### Target Debye temperature: a search across crystals that contain carbon

I looked for a crystal among 9 crystals that contain carbon with a Debye temperature of 432.5 K, within 20.0 K, calculating the Debye temperature for one candidate at a time with PET-MAD-S 1.6 in UPET.

The volume per atom of each candidate is known from earlier calculations and is listed below.

| candidate | structure | volume per atom (Å³) |
|---|---|---|
| Zr3Hf3CN5 | Cm | 11.9 |
| Nb3V2CN4 | Amm2 | 10.1 |
| TaMoC2 | R3m | 13.4 |
| Si4Ge4PbC | R3m | 21.0 |
| WMoC | P2_1/c | 12.4 |
| TaV2CN2 | P3m1 | 9.5 |
| ZrV5CN5 | P3m1 | 9.1 |
| Hf3Mo3CN5 | P2/m | 11.0 |
| HfMoCN | R3m | 11.1 |

Earlier results for crystals that contain carbon show that those with a larger volume per atom mostly have a lower Debye temperature. I used this to guide the choice of the next candidate.

Starting with Zr3Hf3CN5, I obtain 571.1 K. The value is above the target. Moving to a larger volume per atom, I calculated TaMoC2, whose volume per atom is 13.4 Å³, and found 294.4 K. A straight line through the last two results puts the target at a volume per atom of about 12.7 Å³. Of the remaining candidates, WMoC comes nearest (12.4 Å³), and it gives 428.7 K. This crystal is therefore the one I was looking for.